### Finding the biaxial strain in the (0001) plane at which Ge3N4 (P6_3/m) attains a chosen minimum direct gap

This section concerns the biaxial strain in the (0001) plane needed for the minimum direct gap of Ge3N4 (P6_3/m) to reach 2.22 eV, within a tolerance of 0.03 eV. I ran PBEsol calculations in the unnamed plane-wave code at successive settings. Calculations can be carried out only at the following settings: -1.5, -0.75, 0, +0.75 and +1.5 %.

My first run used 0 % and gave a value of 2.09 eV. With the result below the target and no direction yet known, I tried -0.75 % next, which gave 2.23 eV. This lies within the tolerance around the target of 2.22 eV, so I ended the search after two runs. Between the computed settings, 2.22 eV would be reached exactly at approximately -0.696 %.